For ScIn3O6 (R3), we seek the share of In replaced by Ga at which the lattice parameter a comes to 5.1228 Å within 0.0200 Å, using SevenNet-0 calculations in SevenNet 0.13.0. Calculations are available only at 0, 33.3, 66.7 and 100 %, so the answer must be chosen from these settings.

The search begins at 33.3 % with a value of 5.4100 Å.

The value is too high so far, and the direction of change is not yet known, so 100 % is tried next. The result is 5.1336 Å.

With this result inside the tolerance, the search stops.